# Adjusting biaxial strain in the (111) plane to reach a chosen mean nearest-neighbour distance in CuPd (CsCl type)

This workflow looks for the biaxial strain in the (111) plane that brings the mean nearest-neighbour distance of CuPd (CsCl type) to 2.536 Å, allowing a deviation of 0.001 Å, and answers the question with MEAM calculations in LAMMPS. Runs are possible only at the following settings: -1.5, -1, -0.5 and 0 %.

The search begins at 0 %, where the calculation gives 2.546 Å.

It is known that stretching a crystal usually moves its atoms apart. With the value so far too high, the workflow continues on the side this indicates and calculates -0.5 %, which yields 2.536 Å.

This meets the target within the allowed tolerance, and the search ends with two runs in total.